The aim is the biaxial strain in the (001) plane that brings the effective hole mass of HfTiSi2O8 (I-4m2) to 1.80 mₑ, within 0.02 mₑ. Calculations with PBE in VASP answer this. Runs exist for -2.4, -1.2, 0, +1.2 and +2.4 % and for no other setting.

The calculation at 0 % comes first and gives 2.19 mₑ. The value is too high. Since a single run gives no direction, a second run follows at +2.4 %, giving 2.21 mₑ. Reversing direction, the run at -2.4 % gives 1.81 mₑ, as the last step had moved away from the target. The result matches the target of 1.80 mₑ within tolerance, and no further runs are needed.